Calculations with PBEsol in VASP are used to find the pressure at which RuSe2 (Pa-3) has a density of 8.373 g/cm³. A deviation of up to 0.010 g/cm³ is accepted. Only 0, 1.5, 3, 4.5 and 6 GPa are possible as settings for the runs.

The first run, at 0 GPa, gives 8.296 g/cm³. The current result is too low, and pressure raises the density. The search therefore continues with 3 GPa, which gives 8.444 g/cm³. By a linear estimate from the last two runs, the target lies at about 1.6 GPa. The next run uses the nearest setting, 1.5 GPa, and gives 8.370 g/cm³. This result is close enough to the target, so no further run is needed.

All runs are collected here in the order they were carried out.

| pressure (GPa) | density (g/cm³) |
|---|---|
| 0 | 8.296 |
| 3 | 8.444 |
| 1.5 | 8.370 |